## Screening crystals of space group Pmm2 that contain phosphorus for a chosen band gap

The task is to find, among 14 crystals of space group Pmm2 that contain phosphorus, a crystal with a band gap of 1.58 eV, give or take 0.06 eV. We compute the candidates one by one with SCAN in VASP 6.6.1. The structures were relaxed beforehand with r2SCAN.

Known values of the mean atomic mass for the candidates:

| candidate | mean atomic mass (u) |
|---|---|
| Al4As3P | 45.5 |
| Al3InAsP3 | 45.5 |
| Nb4AsP3 | 67.4 |
| In4Sb3P | 106.9 |
| Al3BAsP3 | 32.4 |
| AlGa3SbP3 | 56.4 |
| AlIn3SbP3 | 73.3 |
| CoNiAsP | 55.9 |
| AlGaIn2SbP3 | 67.6 |
| Al4Sb3P | 63.0 |
| TaNb3P4 | 72.9 |
| ZrHfW2P4 | 95.2 |
| Ta2WMoP4 | 95.7 |
| Ga4As3P | 66.8 |

For crystals of space group Pmm2 that contain phosphorus, those with a higher mean atomic mass mostly have a smaller band gap. We use this to choose the next candidate. We start with Ga4As3P, which gives 1.00 eV. Too low. Next is Al4As3P, whose mean atomic mass is lower, at 45.5 u. The result is 1.61 eV. This crystal fits, and the search is done after two runs.